# Locating a crystal with a set density among crystals of space group I4/mmm

Sought: one of 12 crystals of space group I4/mmm with a density of 4.9 g/cm³, within 0.5 g/cm³. Candidates are calculated one at a time with PBE in VASP 6.6.1.

The following table gives the known mean atomic mass of each candidate.

```
candidate  mean atomic mass (u)
TaNi3                     89.26
AlC                       19.50
ScRe3                    150.90
KRu                       70.08
Li2GeAs2                  47.27
Sn3TeS2                   91.31
Al3C                      23.24
Ta4Sb                    169.11
Re3Pb                    191.46
GaN                       41.87
Pb4TeSe3                 149.16
Be2Sb                     46.59
```

For crystals of space group I4/mmm, earlier results link a higher mean atomic mass to a higher density in most cases. The choice follows this rule.

The search starts with Sn3TeS2, which gives 5.5 g/cm³. This is too high, so the next candidate has a lower mean atomic mass: TaNi3, with 89.26 u. It gives 12.0 g/cm³. Contrary to the rule of thumb, the result for TaNi3 moved away from the target, which shows that mean atomic mass is not all that counts. Result above target. Next candidate AlC, whose mean atomic mass of 19.50 u is lower. It gives 3.3 g/cm³. The last two results, joined by a straight line, suggest a mean atomic mass of about 32.33 u. The nearest candidate still available is Al3C at 23.24 u. It gives 2.9 g/cm³. The result for Al3C moved away from the target, against the rule of thumb, so mean atomic mass is not all that counts. Since the result is too low, we chose Be2Sb, whose mean atomic mass is higher at 46.59 u, and obtained 4.7 g/cm³. This is within the tolerance, and the search stops at this crystal after five runs.